**Which of the crystals that contain calcium has the wanted minimum direct gap**

Which of 11 crystals that contain calcium has a minimum direct gap of 4.239 eV, within 0.100 eV? The minimum direct gap is calculated for one candidate at a time, with LAK in VASP. We start from known values of the formation energy. Earlier calculations give them for all candidates, as listed below.

| candidate | formation energy (eV/atom) |
|---|---|
| BaCaZr2O6 (P4/mmm) | -3.5592 |
| Ca2NCl (P-3m1) | -1.7189 |
| CaZnO2 (R-3m) | -2.4023 |
| CaMgTe4 (P2_1/c) | -0.8716 |
| CaHfO3 (cubic perovskite) | -3.5907 |
| CaZr2PbO6 (P4/mmm) | -3.1311 |
| BaCaTi2O6 (Cmcm) | -3.4232 |
| K2Ca2BiAs (P4mm) | -0.8205 |
| CaZnO2 (I4_1/amd) | -2.4255 |
| K2CaH4 (I4/mmm) | -0.4525 |
| Ca3SbAs (Pmm2) | -1.0014 |

For crystals that contain calcium, earlier results link the formation energy and the minimum direct gap. A higher formation energy mostly means a smaller minimum direct gap. The choice of candidates follows this rule. We start with K2Ca2BiAs, which gives 1.312 eV. This is under the target. Next is CaHfO3, with a lower formation energy of -3.5907 eV/atom. The result is 4.879 eV. The last two results, on a straight line, put the target near -3.0937 eV/atom in formation energy. The nearest remaining candidate, CaZr2PbO6 (-3.1311 eV/atom), gives 3.392 eV. A straight line through the last two points suggests a formation energy of about -3.3929 eV/atom. The candidate left that comes nearest is BaCaTi2O6, with -3.4232 eV/atom. It gives 2.414 eV. BaCaTi2O6 does not follow the rule of thumb. Its result lies further from the target, which shows that the formation energy is not all that counts. The search continues. Since the value is too low, we move to a lower formation energy. The candidate is BaCaZr2O6 (-3.5592 eV/atom), which gives 4.254 eV. This matches the target of 4.239 eV. The search stops with this crystal.